There are 13 candidates, all crystals that contain cobalt. The goal is a mean nearest-neighbour distance of 2.546 Å, with a tolerance of 0.006 Å. Calculations use EAM in LAMMPS, one crystal at a time. Each candidate's mean atomic mass is listed below. No calculation is needed for it.

<table>
<tr><th>candidate</th><th>structure</th><th>mean atomic mass (u)</th></tr>
<tr><td>Fe8Co7Pt</td><td>P4/mmm</td><td>65.9</td></tr>
<tr><td>Co2NiPt12</td><td>I4/m</td><td>167.8</td></tr>
<tr><td>Co3Pd</td><td>C2/m</td><td>70.8</td></tr>
<tr><td>Fe2CoNi2Pt3</td><td>Cmmm</td><td>109.2</td></tr>
<tr><td>Co5NiCu2</td><td>P4/mmm</td><td>60.1</td></tr>
<tr><td>FeCo5Pt6</td><td>Cmmm</td><td>126.7</td></tr>
<tr><td>Co2Ni5Pt</td><td>P4/mmm</td><td>75.8</td></tr>
<tr><td>Fe2Co3Ni3</td><td>R-3m</td><td>58.1</td></tr>
<tr><td>Fe6Co2NiPt3</td><td>Amm2</td><td>91.4</td></tr>
<tr><td>AlCoNi6</td><td>P4/mmm</td><td>54.8</td></tr>
<tr><td>FeCoNi2</td><td>P4/mmm</td><td>58.0</td></tr>
<tr><td>FeCoNiPt</td><td>P4/mmm</td><td>92.1</td></tr>
<tr><td>CoCuPt</td><td>Imm2</td><td>105.9</td></tr>
</table>

Among crystals that contain cobalt, a higher mean atomic mass mostly goes with a larger mean nearest-neighbour distance. Earlier results show this. The choice of candidate follows it.

FeCoNiPt is calculated first. It gives 2.484 Å.

The result is too low. Next is FeCo5Pt6, with a higher mean atomic mass (126.7 u). It gives 2.614 Å.

A straight line through the last two results puts the target at a mean atomic mass of about 108.6 u. Of the remaining candidates, Fe2CoNi2Pt3 comes nearest, at 109.2 u. It gives 2.545 Å.

This is the crystal sought. The search ends after three runs.